At what pressure does the maximum zone-centre phonon frequency without LO shift of Ti3AlN (Pm-3m) reach 680.0 cm⁻¹, to within 2.0 cm⁻¹? We answer this with PET-MAD-S 1.6 calculations in UPET. Since calculations could be done at 0, 1.5, 3 and 6 GPa only, the question must be answered among these values.

We begin at 1.5 GPa and obtain 667.7 cm⁻¹.

We are below the target, but one result is not enough to fix the direction. A run at 6 GPa gives 704.9 cm⁻¹.

A straight line through the last two runs reaches the target at about 3.0 GPa. The nearest available setting is 3 GPa, which gives 680.2 cm⁻¹.

We have thus reached 680.0 cm⁻¹ within the tolerance, and the search finishes here.